Sought is a crystal among 10 crystals of space group Pmma whose density is 11.816 g/cm³ (within 0.300 g/cm³). Candidates are calculated one after the other with r2SCAN, using GPAW 26.7.0. The mean atomic mass is already known for each candidate and is listed below.

| candidate | mean atomic mass (u) |
|---|---|
| AuTe2I | 145 |
| CuAg | 86 |
| Si3Ge | 39 |
| SrGaSi | 62 |
| AgW | 146 |
| Te | 128 |
| AlAg | 67 |
| Ti2SiGe | 49 |
| Si3Sn | 51 |
| Si3C | 24 |

The candidates were chosen with the help of a trend seen in earlier results for crystals of space group Pmma: where the mean atomic mass is higher, the density is mostly higher as well. For Si3Sn, the first candidate, a density of 3.632 g/cm³ is calculated. With the result below the target, AgW is calculated next, as its mean atomic mass of 146 u is higher. This yields 14.790 g/cm³. Following a straight line through the last two results, a mean atomic mass of about 121 u should fit. Te, with 128 u, is the nearest remaining and gives 6.524 g/cm³. The linear estimate from the last two results is a mean atomic mass of about 140 u. The remaining candidate nearest to that is AuTe2I, at 145 u, and it gave 7.536 g/cm³. Search outcome: no match. According to the guiding rule and the values computed so far, the wanted crystal should have a mean atomic mass in the range 145 u to 146 u. No candidate left untested falls within this range. The closest value, 14.790 g/cm³, was given by AgW.